Tuning the band gap of BaS (rock salt) through the pressure

Using VASP with G0W0@PBE, runs at several settings were made to find the pressure at which the band gap of BaS (rock salt) is 3.411 eV, within 0.010 eV. The crystal structures used here had already been relaxed with PBEsol before these calculations were carried out. Only the settings 0, 1.5, 3 and 6 GPa were available for the runs.

The first run, at 3 GPa, gives 3.272 eV.

This is too low, and one run alone does not show which way to go, so a second run was made at 1.5 GPa, which gives 3.342 eV.

According to a straight line through the last two points, the target lies at about 0.0 GPa. The nearest setting that can be used is 0 GPa, which gives 3.412 eV.

This value is sufficiently close to the target, and so no further runs were needed.